Density of states at the Fermi level as a selection criterion for crystals that contain zinc

Which of 9 crystals that contain zinc has a density of states at the Fermi level of 0.192 states/eV per atom, within 0.030 states/eV per atom? The density of states at the Fermi level is calculated for one candidate at a time with PBE in SIESTA. The table below lists the mean nearest-neighbour distance for each candidate, taken from earlier calculations.

\begin{tabular}{lrr}
\hline
candidate & structure & mean nearest-neighbour distance (Å) \\
\hline
ZnFeCoSi & F-43m & 2.5093 \\
Sc2Zn2P2C & P-6m2 & 2.2698 \\
ZnCuH3 & cubic perovskite & 1.9024 \\
ZnAgH3 & cubic perovskite & 1.9832 \\
MgZn2CuO4 & P-42m & 1.9941 \\
La2ZnNiS6 & R-3 & 2.4473 \\
ZnInH3 & cubic perovskite & 2.1051 \\
TaZn2 & cubic Laves & 2.6472 \\
La2ZnNiSe6 & R-3 & 2.6132 \\
\hline
\end{tabular}

Within crystals that contain zinc, earlier work shows that a higher density of states at the Fermi level is mostly found together with a larger mean nearest-neighbour distance, and candidates are chosen accordingly.

The first calculation, for ZnInH3, yields 0.128 states/eV per atom. The result falls short of the target. The next candidate is therefore Sc2Zn2P2C, whose mean nearest-neighbour distance is larger at 2.2698 Å, and it yields 0.195 states/eV per atom. With the target of 0.192 states/eV per atom met within the tolerance, the search ends here, after two runs, with this crystal.